We want to find, among 17 crystals of two elements, a crystal with a density of 10.82 g/cm³, allowing 0.40 g/cm³ either way. The density is calculated for one candidate after another with PBE in GPAW.

Each candidate's mean atomic mass is known in advance and appears in the table.

| candidate | structure | mean atomic mass (u) |
|---|---|---|
| TiAu2 | I4/mmm | 147.3 |
| Nb2C | P-3m1 | 65.9 |
| Si3As4 | P6_3/m | 54.8 |
| Li3Ge | Fm-3m | 23.4 |
| LiAu2 | CdI2 type | 133.6 |
| PbF2 | fluorite | 81.7 |
| Mg2Bi | antifluorite | 85.9 |
| Co2Si | P6_3/mmc | 48.7 |
| InPd3 | I4/mmm | 108.5 |
| TaAg | Cmmm | 144.4 |
| NbP | NiAs type | 61.9 |
| CaGa2 | R-3m | 59.8 |
| LiI | wurtzite | 66.9 |
| CaTe | P6_3/mmc | 83.8 |
| CrC | rock salt | 32.0 |
| Li2Mg | Cmcm | 12.7 |
| GaAs | rock salt | 72.3 |

Earlier results tell us something helpful about crystals of two elements: those with a higher mean atomic mass mostly have a higher density. We let this guide the search.

The first candidate is LiAu2, and its density comes out as 13.23 g/cm³.

Too high. The next candidate should have a lower mean atomic mass, so we take InPd3, at 108.5 u, and get 10.96 g/cm³.

We are now close enough to the target of 10.82 g/cm³, and this crystal is the one we wanted.